# Finding the strain along [1-100] under uniaxial stress that gives MoSeS (P-6m2) a set volume per atom

The task was to find the strain along [1-100] under uniaxial stress that brought the volume per atom of MoSeS (P-6m2) to 18.491 Å³, within 0.005 Å³. Calculations were done with CHGNet 0.3.0+D3(BJ) in the chgnet package. The search was limited to the settings for which runs were possible, namely -2.4, -1.6, -0.8 and 0 %.

At -2.4 %, the first result was 18.403 Å³. So far the value had been too low. As stretching a crystal usually gives it more volume, the search continued at -0.8 %, where the result was 18.477 Å³. Moving further in the same direction, we ran at 0 % and obtained 18.500 Å³. No setting met the tolerance. The target of 18.491 Å³ lay between the results for -0.8 % and 0 %, which are neighbouring settings, but neither was close enough. The closest was 0 %, at 18.500 Å³, and a straight line between the two results reached the target at about -0.31 %.